Candidates: 13 crystals that contain germanium. Wanted: a band gap of 3.1 eV, allowing 0.2 eV. Each is calculated in turn with AM05 in Quantum ESPRESSO 7.5. Before these runs the structures were relaxed with a different method, PBEsol. The mean atomic mass of each candidate is already known:

```
candidate    structure  mean atomic mass (u)
Ti2SiGe           Pmmm                 49.11
GeO2            P6_222                 34.88
Pd2SiGe         P2_1/m                 78.39
Si3Ge              R3m                 39.22
GeS            WC type                 52.34
Co2Pt2SiGe3         Pm                 94.25
ZrSi2GeO8           C2                 29.00
Si2GeN4             Cc                 26.40
Mg2GeO4         spinel                 26.46
HfGeO4          Pmn2_1                 52.52
ZrSiGeSnO8         I-4                 36.55
TiPdGe           P-62m                 75.64
Si2GeO6             C2                 24.98
```

Within crystals that contain germanium, earlier results suggest that a higher mean atomic mass mostly means a smaller band gap. Candidates picked with that in mind.

Started with Co2Pt2SiGe3. Its band gap comes out at 0.0 eV.

The value is too low, so the next pick has a lower mean atomic mass. HfGeO4, with 52.52 u, gives 2.1 eV.

A straight line through the last two results puts the target at a mean atomic mass of about 32.65 u. Nearest of those left is GeO2, at 34.88 u, and it gives 3.0 eV.

This is the crystal sought (target 3.1 eV). Search stopped after three runs.